We searched for the biaxial strain in the (010) plane that gave Ta2NbVO8 (Cmmm) a volume per atom of 10.833 Å³, within 0.030 Å³. The calculations used PBEsol in VASP. The answer had to come from runs at -3, -2, -1 and 0 %. Those were the only settings allowed.

At 0 %, the first run gave 11.358 Å³. The current value was too high. The next step followed from the fact that stretching a crystal usually gives it more volume. We chose -1 %. It gave 11.185 Å³. We drew a straight line through the last two results. It hit the target near -3.0 %. We ran the closest setting, -3 %, and got 10.838 Å³. That met the tolerance. The search was over after three runs.